## Screening of crystals of two elements by maximum zone-centre phonon frequency without LO shift

Goal: find among 9 crystals of two elements one with a maximum zone-centre phonon frequency without LO shift of 338 cm⁻¹ within 80 cm⁻¹. Candidates are calculated one after another using BLYP+D3(BJ) in SIESTA.

For each candidate, the mean nearest-neighbour distance is already known from earlier calculations. The values are:

| candidate | mean nearest-neighbour distance (Å) |
|---|---|
| HgTe (zinc blende) | 2.813 |
| CdO (wurtzite) | 2.219 |
| HgSe (zinc blende) | 2.661 |
| HgS (zinc blende) | 2.558 |
| LiN3 (R-3m) | 1.461 |
| KN3 (R-3m) | 1.613 |
| Ba2Si (antifluorite) | 3.440 |
| ZnO (wurtzite) | 1.988 |
| MgCl2 (R-3m) | 2.518 |

Guide for this search: among crystals of two elements, those with a larger mean nearest-neighbour distance mostly have a lower maximum zone-centre phonon frequency without LO shift. This comes from earlier results. Candidate 1 is HgS. The calculated maximum zone-centre phonon frequency without LO shift is 204 cm⁻¹. Too low. So the next pick has a smaller mean nearest-neighbour distance. MgCl2, with 2.518 Å, gives 361 cm⁻¹. The target was 338 cm⁻¹. This crystal meets it. No further candidates are needed.